**Controlling the volume per atom of Ga2SeS (P6_3mc) through the strain along [1-100] under uniaxial stress**

The question is at which strain along [1-100] under uniaxial stress the volume per atom of Ga2SeS (P6_3mc) reaches 22.74 Å³, within 0.03 Å³. Calculations with PBE+D3(BJ) in VASP 6.6.1 provide the answer. Calculations are available only at -2, -1, 0, +1 and +2 %, so the search is confined to these settings.

The value obtained at 0 %, the starting point, is 22.98 Å³.
It is known that stretching a crystal usually gives it more volume. As the result so far was too high, the search continued with −2 %, yielding 22.73 Å³.
That result falls within the tolerance, which brought the search to an end.
An interpolation between the calculated points places an exact value of 22.74 Å³ near −1.92 %.